This section determines the biaxial strain in the (001) plane that gives Mg2ZnCl6 (C2/m) an in-plane stress of 1.60 GPa, within 0.20 GPa, from PBE+D3(BJ) calculations in VASP. The available settings are limited to -2, -1, +1 and +2 %.

We start at -1 % and obtain -0.94 GPa. The current value is too low. Since more stretching needs more tensile stress, the next run uses +2 % and gives 1.67 GPa. This satisfies the tolerance, and the search concludes. Interpolating between the runs, we estimate that exactly 1.60 GPa is reached at about +1.92 %.